### Target static permittivity of LaLuO3 (P3m1): search over strain along [0001] under uniaxial stress

At which strain along [0001] under uniaxial stress does the static permittivity of LaLuO3 (P3m1) reach 20.8, within 0.1? Calculations with PBEsol in VASP 6.6.1 answer this. The settings open to calculation are -1, 0, +1 and +2 %, and no others.

A first run at 0 % yields 21.1. This is too high, and one run does not show which way to go. A second run at +1 % gives 21.5. Taking the last two runs as a straight line, the target falls at about -0.8 %. The closest setting available, -1 %, yields 20.9. The result is within the tolerance, and the search stops.